## Finding the biaxial strain in the (10-10) plane that gives GaAs (wurtzite) a chosen density

The question is at which biaxial strain in the (10-10) plane the density of GaAs (wurtzite) reaches 5.19 g/cm³, within 0.01 g/cm³. Calculations with Tersoff in LAMMPS answer it. The available runs are limited to -2, -1, 0, +1 and +2 %.

A first run is made at −1 %. The result is 5.39 g/cm³.

So far the value is too high. It is known that stretching a crystal usually lowers its density. The search therefore moves to +1 %, which gives 5.25 g/cm³.

A straight line through the last two points crosses the target at about +1.9 %. The run at +2 %, the nearest setting, gives 5.19 g/cm³.

This meets the target of 5.19 g/cm³ within the tolerance. The search is complete.